Calculations with r2SCAN in GPAW are run on 8 crystals of three elements in turn. The aim is a minimum direct gap of 4.5 eV. The tolerance is 0.1 eV. The crystal structures were relaxed beforehand with PBE.

The table below gives the known mean atomic mass of each candidate.

```
candidate         mean atomic mass (u)
In2CdO4 (spinel)                    58
TiWO5 (I4mm)                        45
HgZnTe2 (R3m)                      130
MgSiO3 (C2/c)                       20
Cd2SeS (P3m1)                       84
Ti2GeO6 (C222)                      29
GaAlN2 (Pmn2_1)                     31
MgCdTe2 (P3m1)                      98
```

Earlier results cover crystals of three elements. They show that a higher mean atomic mass mostly comes with a smaller minimum direct gap. The workflow uses this to pick candidates.

The search starts with Cd2SeS. The result is 1.1 eV. The value falls short of the target. A crystal with a lower mean atomic mass is chosen next: MgSiO3, at 20 u. It gives 5.5 eV. From the two latest results, a linear estimate puts the target at a mean atomic mass of 35 u. The next candidate is GaAlN2, whose mean atomic mass is 31 u. The calculation gives 3.4 eV. The linear estimate through the last two points is a mean atomic mass of about 25 u. No remaining candidate matches it exactly. Ti2GeO6 is nearest, at 29 u, and gives 4.1 eV. The search is complete, and it did not find the wanted crystal. Its mean atomic mass should fall between 20 u and 29 u, given the results and the rule used to choose candidates. No remaining candidate falls there. The closest result, 4.1 eV, belongs to Ti2GeO6. This took four runs in all.